Objective: a band gap of 3.521 eV ± 0.100 eV among 10 crystals that contain lutetium. Method: PBEsol in CP2K, one candidate per run.

The table below gives the mean atomic mass of every candidate, known in advance.

```
candidate              mean atomic mass (u)
LuSc2AlO6 (P-6m2)                     38.79
LuYAgOs (F-43m)                      140.49
LuCo4P2 (P4_2/mnm)                    67.52
LuZrRu2 (Heusler)                    117.08
LuPtSb (half-Heusler)                163.94
LuYCl2F4 (I4/mmm)                     51.35
Lu3GaO6 (R3)                          69.06
RbLuSe2 (R-3m)                       104.59
Lu2O3 (Ia-3)                          79.59
Lu3YO6 (R3)                           70.98
```

Guiding rule, from earlier results for crystals that contain lutetium: the mean atomic mass and the band gap mostly move in opposite directions, so a higher mean atomic mass points to a smaller band gap. The first candidate is LuZrRu2. Its band gap comes out as 0.000 eV. The result is too low. LuYCl2F4, with a lower mean atomic mass (51.35 u), follows and gives 5.379 eV. Fitting a straight line to the last two results gives a mean atomic mass near 74.05 u. Lu3YO6, with 70.98 u, is closest among those left and returns 3.681 eV. The value exceeds the target. Next is Lu2O3, which has a higher mean atomic mass (79.59 u). Result: 3.495 eV. The value agrees with 3.521 eV within tolerance, which identifies this crystal as the one being searched for.